### Finding a crystal with a given formation energy among crystals of space group Immm that contain copper

The target is a formation energy of −0.343 eV/atom, with a tolerance of 0.070 eV/atom, and the candidates are 8 crystals of space group Immm that contain copper. Their formation energy is calculated one by one with PBE+U in VASP. The following table gives the mean atomic mass of each candidate, which is known beforehand.

\begin{tabular}{lr}
\hline
candidate & mean atomic mass (u) \\
\hline
Gd3Ga8Cu3 & 87.2 \\
Ba2Co2CuO5 & 53.6 \\
LaCr4Cu3O12 & 36.5 \\
V4Cu3AgO12 & 34.7 \\
Sr2Fe2CuO5 & 43.0 \\
NdMn5Cu2O12 & 36.9 \\
GdZn2In4Cu6 & 86.8 \\
GdCr4Cu3O12 & 37.4 \\
\hline
\end{tabular}

Earlier results suggest a useful rule for crystals of space group Immm that contain copper: where the mean atomic mass is higher, the formation energy is mostly higher as well. The search followed this rule in choosing candidates.

The search begins with GdZn2In4Cu6, for which the calculation gives −0.161 eV/atom. Since the result lies above the target, the next candidate should have a lower mean atomic mass. This is Sr2Fe2CuO5, with 43.0 u, and its calculation gives −2.030 eV/atom. As this is below the target, the next candidate is Ba2Co2CuO5, whose mean atomic mass of 53.6 u is higher. Its calculation yields −1.872 eV/atom. After three runs, the search stops here. The mean atomic mass of the wanted crystal should lie between 53.6 u and 86.8 u, as follows from the results gathered so far and from the rule used to guide the search. No untried candidate has a mean atomic mass in this range, and the nearest value found was −0.161 eV/atom for GdZn2In4Cu6.